# Which biaxial strain in the (0001) plane gives Hf2WMo2C5 (R-3m) the wanted volume per atom

At which biaxial strain in the (0001) plane does the volume per atom of Hf2WMo2C5 (R-3m) come to 11.07 Å³, within 0.02 Å³? This was answered with PET-OMat-S calculations in UPET. Runs were possible only at -3, -2, -1 and 0 %.

Run 1 was made at 0 % and gave 11.21 Å³. The last value came out too high. As stretching a crystal usually gives it more volume, the appropriate side was clear, and -1 % produced 11.08 Å³. This was close enough to 11.07 Å³ to end the search. In total it took two runs.